The aim here is to find the biaxial strain in the (001) plane that gives TiTa4VC4 (C2/m) a density of 12.11 g/cm³, within 0.03 g/cm³. I ran the calculations with PBEsol in VASP 6.6.1. Runs can be done at -1, 0, +1 and +2 % and at no other setting.

The first run, at -1 %, gave 12.29 g/cm³.

The value so far is too high. Since stretching a crystal usually lowers its density, I moved to 0 %, which gave 12.12 g/cm³.

Since this lies within the tolerance, no further runs were needed. The search took two runs in total.